The aim here is to find the pressure at which the lattice parameter c of SnPbTeSe (R3m) reaches 21.080 Å, within 0.020 Å. The calculations use LDA in GPAW. The settings available for the runs were 0, 1, 2 and 3 GPa, and no others.

The first run, at 2 GPa, gives 20.948 Å.

The value so far is too low. Since pressure usually shortens the lattice parameters, the next setting should lie on the side that corrects this, so we try 1 GPa, which gives 21.069 Å. The result is within the tolerance, so the search is complete after two runs in total.